## Searching among crystals of space group F-43m that contain oxygen for a set value of elastic constant C12

We look for a crystal among 8 crystals of space group F-43m that contain oxygen whose elastic constant C12 is 120.69 GPa, to within 2.00 GPa. Each candidate is calculated in turn, using LDA in SIESTA 5.4.2. The table below gives the volume per atom of each candidate, taken from earlier calculations.

```
candidate,volume per atom (Å³)
HgSO4,24.4
SnSiO4,22.4
MgGa4CdO8,10.8
SiSn6O8,17.6
TiSiO4,20.2
Mg4SiSnO8,10.2
Mg4HfSiO8,10.2
BaSnSO6,12.2
```

Among crystals of space group F-43m that contain oxygen, a larger volume per atom mostly goes with a lower elastic constant C12. The search uses this rule to choose the next candidate.

Candidate one is SiSn6O8. Its calculated elastic constant C12 is 41.54 GPa. Too low, so we move to a smaller volume per atom. The candidate is Mg4SiSnO8, at 10.2 Å³. The calculation yields 120.20 GPa. This crystal meets the requirement. The search ends after two runs.